Target: a density of 4.68 g/cm³ for SiSn (zinc blende), within 0.02 g/cm³. I vary the biaxial strain in the (111) plane and calculate with PBEsol, using VASP 6.6.1. I have no settings other than -4.5, -3, -1.5 and 0 % to work with.

I begin with 0 % and get 4.52 g/cm³. I need to correct a value that is too low. Given that stretching a crystal usually lowers its density, the setting to try is -3 %. It yields 4.74 g/cm³. The last two points, joined by a straight line, put the target near -2.2 %. Closest available: -1.5 %. It gives 4.63 g/cm³. Neither -3 % nor -1.5 % is within the tolerance, although the target falls between their results. Closest: -1.5 %, giving 4.63 g/cm³. Linear interpolation puts 4.68 g/cm³ at about -2.2 %.